Selecting from silver-doped crystals by change in volume per atom

We calculate the change in volume per atom of 11 silver-doped crystals one after another, with MACE-MPA-0 in MACE, until one lands within 0.1 % of 1.3 %. From earlier calculations, the candidates have the following distances to the site's neighbours:

| candidate | crystal structure | defect | mean distance to neighbours (Å) |
|---|---|---|---|
| CdCu2SnTe2Se2 | Fmm2 | Ag-doped, cell of 32 atoms | 2.716 |
| ZnMoO4 | P2/c | Ag-doped, cell of 24 atoms | 2.262 |
| TiSiO4 | P321 | Ag-doped, cell of 36 atoms | 2.068 |
| Y3Pd4 | R-3 | Ag-doped, cell of 28 atoms | 3.039 |
| TiPt3 | Cu3Au type | Ag-doped, cell of 32 atoms | 2.804 |
| FeNi6Pt | Fm-3m | Ag-doped, cell of 32 atoms | 2.576 |
| CdCu2SiS4 | Pmn2_1 | Ag-doped, cell of 32 atoms | 2.567 |
| AlMo3 | Pm-3n | Ag-doped, cell of 32 atoms | 2.816 |
| MgS | P6_3mc | Ag-doped, cell of 32 atoms | 2.562 |
| MgTi2O5 | Cmcm | Ag-doped, cell of 48 atoms | 2.309 |
| Zn2Cd2HgS5 | R3m | Ag-doped, cell of 40 atoms | 2.565 |

Earlier results for silver-doped crystals show a trend: as the distance to the site's neighbours grows, the change in volume per atom mostly falls. This trend steers the choice of the next candidate. The first calculation treats Ag-doped ZnMoO4 and yields 3.3 %. The value is too high. Next comes Ag-doped Zn2Cd2HgS5, with a larger distance to the site's neighbours of 2.565 Å, and it gives 1.0 %. By a straight line through the last two results, the target lies near a distance to the site's neighbours of 2.525 Å. Closest among those left is Ag-doped MgS with 2.562 Å, and it gives 1.3 %. The result matches the target of 1.3 % within the tolerance. This is the crystal the search looks for.